Tuning the mean nearest-neighbour distance of Fe3CoNi4Pd4 (Pmm2) by biaxial strain in the (001) plane

Calculations with PBEsol in the unnamed code were used to locate the biaxial strain in the (001) plane at which the mean nearest-neighbour distance of Fe3CoNi4Pd4 (Pmm2) came to 2.5538 Å, within 0.0008 Å. Only the settings -1.6, -0.8, 0, +0.8 and +1.6 % were available for the calculations.

We started at -1.6 % and obtained 2.5240 Å.

The value obtained so far was too low. Since stretching a crystal usually moves its atoms apart, the search moved to -0.8 %, which gave 2.5431 Å.

A linear estimate based on the last two runs gave about -0.35 %, and the next calculation was made at the nearest setting, 0 %. It gave 2.5505 Å.

Since the last change was in the correct direction but too small, we continued to +0.8 % and obtained 2.5535 Å.

This met the target of 2.5538 Å within the tolerance, completing the search after four runs.